The objective was a minimum direct gap of 0.337 eV, within 0.070 eV, from one of 11 films that contain phosphorus. Candidates were calculated one after another in the unnamed code with PBE.

From earlier calculations, the mean nearest-neighbour distance was available for every candidate:

| candidate | crystal structure | film | mean nearest-neighbour distance (Å) |
|---|---|---|---|
| NaSnP(11-20) | P6_3mc | 9.8 Å | 2.6842 |
| InTlP2(11-20) | R3m | 4.3 Å | 2.5399 |
| Ga2SbP(11-20) | R3m | 4.1 Å | 2.4045 |
| Al6As5P(10-10) | P31m | 12.1 Å | 2.4262 |
| AlGa2AsP2(11-20) | P3m1 | 3.9 Å | 2.3319 |
| Al3In3Sb2AsP3(10-10) | P31m | 18.9 Å | 2.5194 |
| LiMgP(10-10) | P-62m | 22.7 Å | 2.5457 |
| Al2Ga3P5(11-20) | R3m | 3.9 Å | 2.3037 |
| Ga5In10As11P4(11-20) | – | 11 Å, P at the surface | 2.5335 |
| In2AsP(110) | I-42d | 4.3 Å | 2.5497 |
| Ca4P2O(100) | I4/mmm | 11.3 Å | 2.5183 |

The candidates were ordered using a trend found in earlier results for films that contain phosphorus: those with a larger mean nearest-neighbour distance mostly had a smaller minimum direct gap.

A first calculation for LiMgP(10-10) returned 0.775 eV. Since the value exceeded the target, In2AsP(110) was chosen for its larger mean nearest-neighbour distance of 2.5497 Å. The result was 1.683 eV. In2AsP(110) did not follow the rule of thumb: its result moved away from the target. The mean nearest-neighbour distance alone was therefore not decisive, and further candidates were calculated. With the result too high, the search moved to a larger mean nearest-neighbour distance: NaSnP(11-20) (2.6842 Å), which gave 0.335 eV. This crystal matched the requirement, and the search ended after three runs.